# Screening crystals of space group Cm for band gap

Among 12 crystals of space group Cm, the one sought has a band gap of 0.247 eV, allowing 0.050 eV. Its band gap is obtained candidate by candidate with PBEsol+D3(BJ) in GPAW 26.7.0. Relaxed structures served as input, obtained beforehand with PBE. The mean atomic mass of each candidate is already known:

```
candidate       mean atomic mass (u)
Mg2Cd2TeSe3                    79.74
AlGa2In2Sb2As3                 86.44
Mg2Zn2TeSe3                    67.99
AlIn2As2P                      72.91
Mg2Hg3Te4S                    119.28
Zn3HgSe2S2                     77.35
Al4B3P7                        25.51
Mg2Hg2TeSe3                   101.79
Al2Ga3As4P                     59.38
Ga7InAs7P                      72.39
MgZnCd2Te4                    103.11
AlGa5N6                        38.30
```

For crystals of space group Cm, earlier results show that the band gap is mostly smaller where the mean atomic mass is higher. This rule guides which candidate comes next.

1. The first candidate is AlIn2As2P, with a band gap of 0.399 eV.
2. Too high a value calls for a higher mean atomic mass. The candidate Mg2Cd2TeSe3, with 79.74 u, is calculated next and gives 0.923 eV.
3. With Mg2Cd2TeSe3, the result moves the wrong way, which shows that mean atomic mass alone does not decide the outcome. With the result too high, MgZnCd2Te4 is chosen for its higher mean atomic mass of 103.11 u. It returns 0.902 eV.
4. Since the result exceeds the target, Mg2Hg3Te4S follows, its mean atomic mass being higher at 119.28 u. The result is 0.228 eV.

This is the crystal the search was looking for, found after four runs.